In this section, 9 films that contain oxygen were searched for one with an electron affinity of 3.84 eV to within 0.09 eV. The runs were made one after another with r2SCAN+rVV10 in the unnamed plane-wave code. The crystal structures had been relaxed beforehand with r2SCAN.

For each candidate, the band gap was available from previous calculations, as the table shows.

```
candidate       crystal structure    film  band gap (eV)
CrIn2TeO8(010)               Cmmm   3.4 Å            0.3
NbNiO4(001)                  P2/c   9.9 Å            0.6
Ba2FeBiO6(110)              Fm-3m   5.8 Å            1.2
AlGaO3(010)                    Cc  11.2 Å            3.6
PbSO3(010)                 P2_1/m   5.3 Å            3.8
TaCrO4(110)                I4_1md   7.0 Å            1.7
NbVO4(110)                 I4_1md   4.7 Å            0.9
TaVO5(010)                 P2_1/m   5.6 Å            2.4
CdHClO(11-20)              P6_3mc   3.7 Å            4.0
```

In choosing among the candidates, use was made of earlier results for films that contain oxygen: those with a larger band gap had mostly shown a smaller electron affinity. A first calculation, for NbVO4(110), gave an electron affinity of 4.79 eV. Too high a value led to TaCrO4(110), whose band gap of 1.7 eV was larger. The calculation gave 5.10 eV. The calculation for TaCrO4(110) went against the rule of thumb and led away from the target. Evidently more than the band gap mattered. The search went on. Since the result was too high, the search moved to AlGaO3(010), a crystal with a larger band gap of 3.6 eV. Its value was 3.76 eV. It was thus the crystal that had been looked for, with a result matching the target of 3.84 eV.